Which of 10 crystals of space group P1 has a bulk modulus of 166.0 GPa, within 5.0 GPa? The bulk modulus is calculated for one candidate at a time, with PET-OMat-S in UPET. The volume per atom of each candidate is known from earlier calculations. The table below lists them.

```
candidate,volume per atom (Å³)
MgZnSiGeN4,11.29
Y2Al3GaN6,12.84
SiPb11,31.20
AuPtGe5Sn3,21.47
Al3Ga2In3As2P6,23.50
Li6Sb2Se3S3,22.13
AlGa3Sb2P6,22.24
Li2AlGaTeSe3,25.45
AlGaBiP,26.70
Zn4TeSeS2,23.24
```

For crystals of space group P1, earlier results link volume per atom and bulk modulus. A larger volume per atom mostly means a lower bulk modulus. The next candidate is chosen on that basis.

Candidate 1 is Y2Al3GaN6. The calculated bulk modulus is 158.6 GPa. The result is below the target. MgZnSiGeN4 has a smaller volume per atom (11.29 Å³) and is tried next. It gives 166.0 GPa. This is the crystal the search was for. The search ends.